A target effective hole mass among crystals that contain tin

The search covers 10 crystals that contain tin and looks for an effective hole mass of 1.14 mₑ, allowing 0.03 mₑ. Candidates are calculated singly with PBE+D3(BJ), using the unnamed plane-wave code. As a starting point, the workflow draws on earlier calculations of the band gap, listed here for every candidate.

| candidate | band gap (eV) |
|---|---|
| HfSnSe2S2 (Cm) | 0.62 |
| ZnSnO2 (Imma) | 1.34 |
| ZrHfSn2S8 (Pm) | 0.84 |
| MgSn3O4 (Pmm2) | 0.51 |
| MgSnO2 (P2_1/m) | 1.72 |
| Mg3Sn5O8 (P4mm) | 1.03 |
| HfSn3Se2S6 (C2/m) | 0.39 |
| TiSn3SeS7 (Cm) | 0.35 |
| MgSnO2 (Imma) | 1.63 |
| Sn3Se2S4 (P-1) | 0.85 |

In earlier results for crystals that contain tin, crystals whose band gap is larger mostly have an effective hole mass that is larger, which serves as a guide for the selection.

1. Beginning with ZrHfSn2S8, the workflow obtains an effective hole mass of 0.59 mₑ.
2. Since the result lies below the target, a crystal with a larger band gap is taken next: MgSnO2 (Imma), at 1.63 eV, which gives 0.47 mₑ.
3. Against the rule of thumb, the result for MgSnO2 (Imma) lies further from the target than before, so the band gap does not account for everything. The search proceeds. Since the result lies below the target, a crystal with a larger band gap is taken next: MgSnO2 (P2_1/m), at 1.72 eV, which gives 1.12 mₑ.

This crystal is therefore the one the search was looking for, and the search ends after three runs.